The question addressed by these HSE06@PBE calculations in GPAW 26.7.0 is at which pressure the minimum direct gap of Mg4SiSnO8 (P2/m) equals 5.62 eV, within a tolerance of 0.03 eV. Before these calculations, all structures were relaxed with PBE. Runs can be performed at 0, 3, 6 and 12 GPa, and at no settings in between.

A first calculation at 6 GPa returns 5.41 eV. The result falls short of the target, and one run is not enough to tell which way to go. At 0 GPa, the second run yields 5.06 eV. A straight line through the last two runs reaches the target at about 9.6 GPa. The nearest available setting is 12 GPa, which gives 5.64 eV. Since this falls within the tolerance, the search is finished.